Matching a target band gap among crystals that contain cadmium

The aim is to find, among 11 crystals that contain cadmium, a crystal with a band gap of 1.60 eV within 0.06 eV. Candidates are calculated one after another with r2SCAN in the unnamed plane-wave code.

For every candidate, the mean atomic mass is known in advance and given below.

\begin{tabular}{lrr}
\hline
candidate & structure & mean atomic mass (u) \\
\hline
ZnCdO2 & P3m1 & 52.4 \\
Cd2S & P3m1 & 85.6 \\
CdSiP2 & chalcopyrite & 50.6 \\
Cd2Ru & P6/mmm & 108.6 \\
CdS & NiAs type & 72.2 \\
CdGeAs2 & I-42d & 83.7 \\
CdS & P4/mmm & 72.2 \\
CdTe & zinc blende & 120.0 \\
CdO2 & Pa-3 & 48.1 \\
CdS & Fm-3m & 72.2 \\
Cd2SeS & P3m1 & 84.0 \\
\hline
\end{tabular}

Among crystals that contain cadmium, a higher mean atomic mass mostly goes with a smaller band gap, according to earlier results. The search uses this to choose the next candidate.

The first candidate is CdS (P4/mmm), and its band gap comes out as 0.00 eV. To bring the value up, the search moves to a lower mean atomic mass. With 48.1 u, CdO2 is chosen, and it gives 1.91 eV. A linear estimate from the last two results places the target near a mean atomic mass of 52.0 u. The closest remaining candidate is ZnCdO2 (52.4 u), which yields 0.43 eV. Since the value is too low, we turn to CdSiP2, with a lower mean atomic mass of 50.6 u. The result is 1.60 eV. At 1.60 eV, CdSiP2 is close enough to 1.60 eV, so the search ends here after four runs.